For Rb2SnBr6 (Fm-3m), we look for the biaxial strain in the (001) plane at which the minimum direct gap comes to 2.24 eV within 0.01 eV. All runs use HSE06@PBE and are done in GPAW. Before these calculations, all structures had been relaxed with r2SCAN. Runs can be done at -2.25, -1.5, -0.75 and 0 %, but not at any setting in between or beyond.

We start at 0 % and get 2.30 eV. Starting at one end of the range gave a value above what we want. From here the search can only go one way, so we try -1.5 %. The result is 2.19 eV. Drawing a straight line through the last two points puts the target near -0.82 %, so we run at -0.75 %, the closest setting available, and get 2.24 eV. That meets the target of 2.24 eV. The search is complete after three runs.